## Adjusting the biaxial strain in the (001) plane to set the mean nearest-neighbour distance of Y3NbO7 (Cmcm)

This search aims to find the biaxial strain in the (001) plane at which Y3NbO7 (Cmcm) attains a mean nearest-neighbour distance of 2.085 Å, to within 0.001 Å, using PET-OMAD-S calculations in UPET. Runs were possible at 0, +0.8, +1.6 and +2.4 % and at no other settings, which limits the question to these points.

Starting at +2.4 %, the calculation returns 2.098 Å.

The value so far was too high. Because stretching a crystal usually moves its atoms apart, the next run used +1.6 %, which gave 2.091 Å.

A straight line through the last two runs reaches the target at about +0.91 %. The nearest available setting is +0.8 %, which gives 2.085 Å.

The value is therefore acceptable, and the search concludes after three runs in total.